Among 10 point defects in crystals that contain calcium, a crystal is sought whose change in volume per atom lies within 0.20 % of -1.30 %. The change in volume per atom is obtained candidate by candidate from PET-MAD-S 1.6 calculations in UPET. The distance to the site's neighbours of each candidate is known from earlier calculations and is listed below.

```
candidate	crystal structure	defect	mean distance to neighbours (Å)
CaSi2	R-3m	12.5% Sb, −1.2% biaxial strain in the (0001) plane	2.583
CaCuSb	P6_3/mmc	Te-doped, cell of 24 atoms	2.616
CaPdBN	P4/nmm	S-doped, cell of 32 atoms	1.884
CaMgZn4As4	P2/m	Na-doped, cell of 40 atoms	2.976
CaBe2Ge2	P4/nmm	Pb-doped, cell of 30 atoms	2.565
BaCaNb2O6	P4mm	Sr-doped, cell of 40 atoms	2.773
Ca4In4SbAs3	R3m	Si-doped, cell of 48 atoms	2.969
RbCaF3	cubic perovskite	K-doped, cell of 35 atoms	3.117
CaHgGeSb2	P-6m2	Sc-doped, cell of 30 atoms	3.495
Ca2Pd3Ge	R-3m	12.5% Zr	3.156
```

For point defects in crystals that contain calcium, a larger distance to the site's neighbours has mostly been accompanied by a smaller change in volume per atom in earlier results. This relation is used to direct the search. The search started from S-doped CaPdBN, for which the calculated change in volume per atom is 3.08 %. The result lies above the target. Accordingly, Na-doped CaMgZn4As4 was selected, whose distance to the site's neighbours of 2.976 Å is larger. Its calculation yielded -0.51 %. A straight line through the last two results places the target at a distance to the site's neighbours of about 3.216 Å. Of the remaining candidates, Ca2Pd3Ge with 12.5% Zr comes nearest, at 3.156 Å, and it gave -1.20 %. As this agrees with the target of -1.30 %, the crystal in question is the one sought, found after three runs.